## Screening crystals of space group Pmm2 for a target minimum direct gap

Target: a minimum direct gap of 1.53 eV, within 0.03 eV, among 9 crystals of space group Pmm2. Each candidate is calculated with PBEsol in CP2K, one after the other. Before these calculations, all structures had been relaxed with r2SCAN+rVV10. The mean atomic mass of each candidate is already known and is listed below.

```
candidate  mean atomic mass (u)
Ba2TaBiO6                 76.06
WMo3Se8                   91.95
TaSn2BiO6                 72.33
TaPb2BiO6                 90.03
NbPb2BiO6                 81.23
Ca2TaBiO6                 56.61
WMo3S8                    60.68
WMo3O8                    49.97
WMo3Te8                  124.37
```

In crystals of space group Pmm2, the minimum direct gap is mostly smaller when the mean atomic mass is higher, as earlier results show. The search uses this trend to pick candidates. Calculation of WMo3Se8 comes first and gives 1.16 eV. Too low. The next candidate, TaSn2BiO6, has a lower mean atomic mass of 72.33 u and gives 1.53 eV. That is within the tolerance, which ends the search with this crystal.